Volume per atom of AgCl (rock salt) as a function of share of Ag replaced by K

To locate the share of Ag replaced by K that brings the volume per atom of AgCl (rock salt) to 23.005 Å³ (tolerance 0.500 Å³), we carried out a series of PBE+D4 calculations with CP2K. Calculations are available only at the following settings: 0, 25, 50, 75 and 100 %.

The first setting, 50 %, gives a value of 25.788 Å³.

This is too high, and since the direction of change is not yet known, a second run was made at 25 %. It gives 23.329 Å³.

The tolerance is thus satisfied, and the search terminates after two runs.